The question considered here is which biaxial strain in the (100) plane gives ZrHf2TiSe8 (P2) an in-plane stress of 1.1 GPa, to within 0.2 GPa. It is answered with r2SCAN+D3(BJ) calculations carried out in VASP 6.6.1. The set of settings at which calculations were possible is limited to -1.6, -0.8, +0.8 and +1.6 %.

The starting point is −0.8 %, for which the calculation returns −1.2 GPa. At this stage the result is too low. It is known that more stretching needs more tensile stress, and the search therefore moves to +1.6 %. This setting gives 2.2 GPa.

On a linear estimate from the last two points, the target should be reached at roughly +0.82 %. At +0.8 %, the nearest setting available, the calculation gives 1.1 GPa. With this result inside the tolerance, the search is complete after three runs.